Task: search 13 films that contain calcium for an ionisation energy of 6.986 eV within 0.200 eV, running PBE0@PBE in GPAW 26.7.0 for one candidate at a time. All crystal structures had first been relaxed with PBEsol.

From earlier calculations, the candidates have the following values of band gap.

<table>
<tr><th>candidate</th><th>crystal structure</th><th>film</th><th>band gap (eV)</th></tr>
<tr><td>Ca4SiGe(101)</td><td>P4/mmm</td><td>8.2 Å</td><td>1.924</td></tr>
<tr><td>CaF2(001)</td><td>Pnma</td><td>10.4 Å</td><td>9.268</td></tr>
<tr><td>SrCaO4(100)</td><td>I422</td><td>12.1 Å</td><td>4.741</td></tr>
<tr><td>BaCaF4(11-20)</td><td>R-3m</td><td>4.1 Å</td><td>8.448</td></tr>
<tr><td>CaZnF4(010)</td><td>Cmmm</td><td>10.6 Å</td><td>7.633</td></tr>
<tr><td>Ca2BrCl3(11-20)</td><td>P-6m2</td><td>9.4 Å</td><td>6.101</td></tr>
<tr><td>CaMg2Bi2(0001)</td><td>P-3m1</td><td>15.2 Å</td><td>1.806</td></tr>
<tr><td>Ca2PbF6(10-10)</td><td>P-3m1</td><td>10.3 Å</td><td>6.779</td></tr>
<tr><td>CaH2(010)</td><td>Pnma</td><td>5.3 Å</td><td>4.734</td></tr>
<tr><td>SrCaF4(101)</td><td>P4/mmm</td><td>12.9 Å</td><td>9.230</td></tr>
<tr><td>CaSO4(110)</td><td>F-43m</td><td>6.0 Å</td><td>7.638</td></tr>
<tr><td>CaLiAlF6(11-20)</td><td>P312</td><td>5.0 Å</td><td>9.129</td></tr>
<tr><td>CaPbTe2(11-20)</td><td>R-3m</td><td>6.8 Å</td><td>1.607</td></tr>
</table>

Guide: in earlier results for films that contain calcium, the ionisation energy is mostly higher where the band gap is larger. The first candidate is SrCaO4(100), with an ionisation energy of 5.441 eV. To bring the value up, we choose a larger band gap. Ca2PbF6(10-10) has 6.779 eV and gives 8.119 eV. Linear estimate from the last two results: a band gap of about 5.917 eV. The closest remaining candidate is Ca2BrCl3(11-20), at 6.101 eV. It gives 7.425 eV. After three runs, the search for 6.986 eV stops without a match. The results and the search rule require a band gap between 4.741 eV and 6.101 eV, and none of the remaining candidates lies in that interval. The nearest value found was 7.425 eV, for Ca2BrCl3(11-20).